We want the biaxial strain in the (0001) plane that brings the elastic constant C13 of YScAlN3 (P3m1) to 111 GPa, give or take 1 GPa. Calculations with PBEsol, run in Quantum ESPRESSO 7.5, are used to find it. Runs can only be done at -3, -2, -1 and 0 %. Nothing in between is available.

First run at 0 %: 98 GPa. As the opening run used the end-most setting and the result was too low, the search can only go one way from here. −1 % gave 104 GPa. On a straight line through the last two results, the target would lie at about −2.2 %. The nearest setting to hand is −2 %. It gives 111 GPa. That is within the tolerance of the target, so the search stops here after three runs.